Here the search is over 8 crystals that contain gallium for an elastic constant C33 of 376 GPa, allowing 10 GPa. The calculations are done one at a time with r2SCAN+rVV10 in the unnamed code. Earlier calculations give the mean nearest-neighbour distance for every candidate, listed below.

| candidate | structure | mean nearest-neighbour distance (Å) |
|---|---|---|
| GaAlN2 | P3m1 | 1.9028 |
| GaInSe2 | P6_3mc | 2.5548 |
| MnGa2S4 | P-3m1 | 2.2807 |
| GaAlP2 | P-4m2 | 2.3617 |
| GaAlAs2 | P-4m2 | 2.4486 |
| AlGa5N6 | P3m1 | 1.9264 |
| AlGaSbAs | R3m | 2.5029 |
| YGaInN3 | P3m1 | 2.2691 |

For crystals that contain gallium, earlier results show that those with a larger mean nearest-neighbour distance mostly have a lower elastic constant C33. That helps decide which candidate to try next. The first candidate is GaAlP2, with an elastic constant C33 of 140 GPa. This is too low. Going to a smaller mean nearest-neighbour distance leads to AlGa5N6, at 1.9264 Å, which gives 406 GPa. Since the result is too high, I moved to a crystal with a larger mean nearest-neighbour distance, namely YGaInN3 (2.2691 Å), which gives 370 GPa. This crystal matches the target within tolerance, which ends the search.